CePt (Cmcm): search over strain along [100] under uniaxial stress for a target density of states near the Fermi level

Task: find the strain along [100] under uniaxial stress at which the density of states near the Fermi level of CePt (Cmcm) reached 3.271 states/eV per atom, within 0.010 states/eV per atom. Calculations were run with PBEsol in VASP. Only the settings 0, +1.2, +2.4 and +3.6 % were available for runs.

Run 1 was made at 0 % and gave 3.065 states/eV per atom.

The result of the first run, made at an end of the range of settings, was too low. That left only the settings on one side. +1.2 % was tried next and gave 3.130 states/eV per atom.

A straight line through the last two runs reached the target at about +3.8 %. The nearest available setting was +3.6 %, which gave 3.271 states/eV per atom.

The run at +3.6 % gave 3.271 states/eV per atom, which met the target of 3.271 states/eV per atom. This took three runs.